The task is to find, among 13 point defects in crystals that contain tungsten, one with a change in volume per atom of 2.57 % within 0.10 %. Candidates are calculated one after another using MACE-MPA-0+D3(BJ) in MACE.

The following table gives the distance to the site's neighbours for each candidate, as found in earlier calculations.

```
candidate   crystal structure                      defect  mean distance to neighbours (Å)
W2Mo2Se3S5               P3m1                    16.7% Sb                           2.8183
WMoS4                   P-6m2  Cl-doped, cell of 24 atoms                           2.4867
WS2                  P6_3/mmc   Y-doped, cell of 24 atoms                           2.5941
WMo3Se2S6                P3m1  Bi-doped, cell of 36 atoms                           2.8333
W4TeS7                   P3m1                    8.33% Bi                           2.7095
W3MoSe8                 P-6m2  As-doped, cell of 36 atoms                           2.5405
W3MoS8                  P-6m2   P-doped, cell of 36 atoms                           2.4147
W4TeSe7                    Pm                    12.5% Bi                           2.8379
WMo3Se4S4                P3m1                     8.33% P                           2.4038
WMoSe2S2                 P3m1  Re-doped, cell of 24 atoms                           2.4474
WMo3S8                   Pmm2  Se-doped, cell of 24 atoms                           2.5186
W4Se5S3                  P3m1  As-doped, cell of 36 atoms                           2.5445
WMoSe4                   C2/m  Bi-doped, cell of 24 atoms                           2.7801
```

Among point defects in crystals that contain tungsten, a larger distance to the site's neighbours has mostly gone with a larger change in volume per atom in earlier results. This helps us decide which candidate to try.

First, Bi-doped WMo3Se2S6 is calculated, giving a change in volume per atom of 1.77 %. Too low. A larger distance to the site's neighbours should help, so W4TeSe7 with 12.5% Bi is next, with a distance to the site's neighbours of 2.8379 Å. It gives 2.59 %. The target of 2.57 % is met within the tolerance, so this is the crystal we wanted.